What we set out to find was the strain along [0001] under uniaxial stress that brought the minimum direct gap of AlAgO2 (P6_3/mmc) to 2.73 eV within 0.03 eV, using LDA calculations in SIESTA. Only the settings 0, +1, +2 and +3 % are admissible for the calculations.

We opened with a run at +3 %. It returned 2.16 eV. That first run, at the outermost setting, gave a value that was too low. Nothing lay past it, so we went the other way to +1 %, and the result was 2.54 eV. From the last two runs, a linear estimate gave about 0.0 %. We could not run exactly there, so we took 0 % and got 2.72 eV. That was within the tolerance, so we stopped there.